Search over strain along the line at right angles to a shortest lattice vector under uniaxial stress for a target ionisation energy in PtSe2 (single layer)

At which strain along the line at right angles to a shortest lattice vector under uniaxial stress does the ionisation energy of PtSe2 (single layer) reach 5.713 eV, within 0.005 eV? Calculations with PBEsol in VASP answer this question. Runs are restricted to 0, +1, +2 and +4 %, and no intermediate settings can be computed.

With the first setting, 0 %, the value is 5.728 eV. Because the opening run already used the outermost setting and came out too high, the search could move in one direction only. The next run used +2 %, with the result 5.693 eV. A straight line through the last two runs reaches the target at about +0.9 %. The nearest available setting is +1 %, which gives 5.714 eV. This lies within the tolerance, and the search ends here.